The aim was to find the strain along [100] under uniaxial stress that brings the transverse strain of TiCo2NiSi2 (Pmc2_1) to −1.2 %, within a tolerance of 0.1 %, on the basis of PBEsol calculations carried out in VASP. Runs can be carried out only at -3, -1.5, +1.5 and +3 %, with no intermediate settings.

The first run, at +1.5 %, gives −0.6 %. So far the value is too high. It is known that a crystal that is stretched in one direction usually shrinks across it, and the search therefore continues with +3 %, for which we obtain −1.2 %. This agrees with the target of −1.2 % within the tolerance, and the search therefore ends here.